## Tuning the volume per atom of CdZnS2 (P3m1) by strain along [1-100] under uniaxial stress

Calculations with PBEsol in VASP are used to find the strain along [1-100] under uniaxial stress that brings the volume per atom of CdZnS2 (P3m1) to 21.64 Å³, within 0.01 Å³. Calculations can be done at -3.6, -2.4, -1.2 and 0 % and at no other setting.

The first value, obtained at 0 %, is 21.92 Å³. It is known that stretching a crystal usually gives it more volume. With the current value too high, the search continues at -2.4 %, which yields 21.74 Å³.

By a linear estimate from the last two runs, the target lies at about -3.7 %. The next run is at -3.6 %, the nearest available setting, and gives 21.64 Å³. The result lies close enough to 21.64 Å³, so the search stops after three runs.